The search covers 11 films with (11-20) faces for a density of states near the Fermi level of 0.69 states/eV per atom, within 0.03 states/eV per atom. Each candidate is run separately with PBEsol in VASP. Earlier calculations already provide the mean nearest-neighbour distances of the candidates, shown here:

| candidate | crystal structure | film | mean nearest-neighbour distance (Å) |
|---|---|---|---|
| Nb2CS(11-20) | P6_3/mmc | 8.2 Å | 2.2336 |
| RhRu(11-20) | R-3m | 8.0 Å | 2.5438 |
| Co2NiMo2Si4(11-20) | P3m1 | 7.5 Å | 2.2934 |
| ZrMoN2(11-20) | P-6m2 | 8.8 Å | 2.1073 |
| TaMoN2(11-20) | P3m1 | 4.6 Å | 1.9857 |
| LiVO2(11-20) | R-3m | 6.9 Å | 1.9115 |
| Zr2Al(11-20) | P6_3/mmc | 9.7 Å | 2.8379 |
| TaSi2(11-20) | P6_222 | 8.7 Å | 2.5360 |
| TaN(11-20) | – | 7 Å, Ta at the surface | 2.1346 |
| ZrTiN2(11-20) | R-3m | 4.7 Å | 2.1015 |
| TiWN(11-20) | P3m1 | 7.5 Å | 2.0211 |

Since a larger mean nearest-neighbour distance has mostly meant a higher density of states near the Fermi level for films with (11-20) faces in earlier results, the next candidate is picked by its mean nearest-neighbour distance. Starting with TaMoN2(11-20), the calculated density of states near the Fermi level is 0.40 states/eV per atom. Since the result falls short of the target, the next candidate is chosen with a larger mean nearest-neighbour distance. This is Co2NiMo2Si4(11-20), with a mean nearest-neighbour distance of 2.2934 Å, and its calculation yields 0.71 states/eV per atom. This is the crystal that was wanted, and the search ends.